The task is to find the biaxial strain in the (001) plane at which the volume per atom of TiO2 (P4_2/mnm) reaches 9.99 Å³, within 0.02 Å³. PBEsol calculations in GPAW provide the answer. The available runs cover -3, -2, -1 and 0 % and no settings in between.

Starting at 0 %, the result is 10.38 Å³.
The current result is too high, and stretching a crystal usually gives it more volume. The search therefore tries -1 % next and obtains 10.25 Å³.
The straight line through the two latest runs hits the target at about -3.0 %. We take -3 %, the nearest setting, and obtain 9.99 Å³.
This lies within the tolerance around the target of 9.99 Å³, so the search stops after three runs.